**Finding the pressure that gives In5CuAgSn (P4mm) a chosen density**

The goal is a density of 8.097 g/cm³ for In5CuAgSn (P4mm), with a tolerance of 0.010 g/cm³. We vary the pressure and calculate each case with r2SCAN in VASP. Not every setting can be computed. The runs are limited to 0, 0.5, 1 and 1.5 GPa.

The first run, at 1 GPa, gives 8.033 g/cm³. Here the result is too low. Since pressure raises the density, we can tell where to look rather than guess. The next run uses 1.5 GPa, and it yields 8.104 g/cm³. That is close enough to 8.097 g/cm³, and we can stop here.